Finding the biaxial strain in the (100) plane that gives Sr2HfRuO6 (C2/m) the wanted in-plane stress

At what biaxial strain in the (100) plane does the in-plane stress of Sr2HfRuO6 (C2/m) come to 3.27 GPa, within 0.70 GPa? This is settled by calculations with SevenNet using SevenNet-l3i5. Calculations are available only at -2, -1, +1 and +2 %, so the answer has to be drawn from these settings.

Starting at +2 %, one obtains 6.39 GPa. The result so far was too high, and since more stretching needs more tensile stress, the next run used -1 %, which gave -3.75 GPa. Drawing a straight line through the last two points suggests roughly +1.1 %, so the run is made at the nearest setting, +1 %, which yields 3.32 GPa. Since this meets the target of 3.27 GPa within the tolerance, the search ended here, having required three runs in all.